Locating a target in-plane stress for BN (P-6m2) by varying the biaxial strain in the (0001) plane

For BN (P-6m2), the aim is an in-plane stress of -38.1 GPa, within 3.0 GPa, and the quantity to be varied is the biaxial strain in the (0001) plane. The calculations were carried out at the LDA level in CP2K 2026.2. Calculations are, however, available only at -3, -1.5, +1.5 and +3 %, so the answer must be drawn from these settings alone.

We begin at +1.5 %, which gives 15.6 GPa. -1.5 % is the setting taken next. The reasoning is straightforward: the value is at present too high, and more stretching needs more tensile stress. At -1.5 % the calculation gives -18.0 GPa. A straight line through the last two runs reaches the target at about -3.3 %. The nearest available setting is -3 %, which gives -38.7 GPa. This falls within the tolerance, and the search concludes after three runs.